The question addressed here is what biaxial strain in the (001) plane gives SiSn (rock salt) a Fermi velocity of 12.646 ×10⁵ m/s, to within 0.002 ×10⁵ m/s. Each step is a calculation with PBE, carried out in Elk. The available settings are limited to -1.5, -0.75, 0, +0.75 and +1.5 %.

Run 1 is at +1.5 % and gives 12.478 ×10⁵ m/s. An undershoot at the very first run, which used the outermost setting, leaves a single direction open. Moving one step in that direction, to 0 %, gives 12.645 ×10⁵ m/s. As this is close enough to the target of 12.646 ×10⁵ m/s, no further runs were needed.